### Matching a set formation energy across crystals that contain sodium

The target is a formation energy of −1.5313 eV/atom, within 0.0900 eV/atom. The candidates are 11 crystals that contain sodium. One candidate at a time is calculated with LDA in Quantum ESPRESSO. The table below lists one value per candidate. That value is the volume per atom, taken from earlier calculations.

| candidate | volume per atom (Å³) |
|---|---|
| NaTaSO2 (P4/mmm) | 14.861 |
| Na2CdSe2O6 (R-3m) | 13.940 |
| NaAlSi (P4/nmm) | 19.792 |
| Na2SO4 (Fddd) | 11.922 |
| NaLiO (P6_3/mmc) | 9.880 |
| Na4TaNb3O12 (Im-3m) | 12.019 |
| Na2SeO4 (Fddd) | 13.129 |
| NaLi2As (Heusler) | 15.409 |
| NaGaSe2 (I4/mcm) | 21.386 |
| Na3LiO2 (Pn-3m) | 12.171 |
| NaTaO3 (cubic perovskite) | 11.861 |

The choice of candidate follows a rule for crystals that contain sodium. In earlier results, a larger volume per atom mostly came with a higher formation energy.

For NaAlSi, the first candidate, the formation energy is −0.1082 eV/atom.

This is above the target. The next candidate should have a smaller volume per atom. The choice is Na2CdSe2O6 (13.940 Å³), which gives −1.4164 eV/atom.

The linear estimate from the last two results is a volume per atom of roughly 13.426 Å³. Na2SeO4, with 13.129 Å³, is the closest of those left, and its result is −1.6026 eV/atom.

This crystal meets the target of −1.5313 eV/atom. The search ends here.